At which biaxial strain in the (0001) plane does the density of WN (P6_3/mmc) come to 16.29 g/cm³, within 0.07 g/cm³? This is determined with PET-OMat-S in UPET. Calculations are available for -3, -1.5, 0, +1.5 and +3 % only.

A first run at 0 % gives 15.95 g/cm³.

So far the value is too low. −3 % is tried next, since stretching a crystal usually lowers its density. It gives 16.67 g/cm³.

Linear estimation from the last two results gives about −1.4 %. At −1.5 %, the nearest setting available, 16.30 g/cm³ is obtained.

With this, the tolerance is satisfied. In total, three runs were made.